Finding the strain along the line at right angles to a shortest lattice vector under uniaxial stress that gives MgCdCl4 (single layer) a chosen electron affinity

At what strain along the line at right angles to a shortest lattice vector under uniaxial stress does the electron affinity of MgCdCl4 (single layer) come to 3.085 eV, within 0.010 eV? I answered this with HSE06 calculations in VASP. Prior to the calculations reported here, each structure was relaxed with PBEsol. In practice, runs were possible at the following settings and no others: 0, +1, +2 and +4 %.

A first run was made at 0 %, and the result is 3.000 eV.
The first run used the setting at one end of the available range, and the value it gave was too low. This meant that only the settings on one side of it were left to try, so the next run used +2 %, which gave 3.056 eV.
A straight line through the last two runs reaches the target at about +3.0 %. The nearest available setting is +4 %, which gives 3.115 eV.
None of the available settings met the tolerance. The target, 3.085 eV, lies between the results for +2 % and +4 %, two neighbouring settings, and +2 % comes closest with 3.056 eV. Drawing a straight line between the two results gives an estimate of about +3.0 % for the target.